# The strain along [0001] under uniaxial stress at which Rh (hcp) reaches a chosen mean nearest-neighbour distance

I looked for the strain along [0001] under uniaxial stress at which Rh (hcp) has a mean nearest-neighbour distance of 2.672 Å, allowing 0.001 Å either way, using r2SCAN in VASP. As it stands, we can compute results at -1, -0.5, 0, +0.5 and +1 % and at no other settings.

The starting point was 0 %, where the result was 2.680 Å.

It is known that stretching a crystal usually moves its atoms apart. As the value was too high, the next run used −1 %, and the result was 2.665 Å.

A linear estimate based on the last two runs gives about −0.53 %, so I took the nearest available setting, −0.5 %. It gave 2.673 Å.

As this is within the tolerance, no further runs were needed. The search took three runs in total.

The runs described above are listed below in the order in which they were made.

\begin{tabular}{lr}
\hline
strain (\%) & mean nearest-neighbour distance (Å) \\
\hline
0 & 2.680 \\
-1 & 2.665 \\
-0.5 & 2.673 \\
\hline
\end{tabular}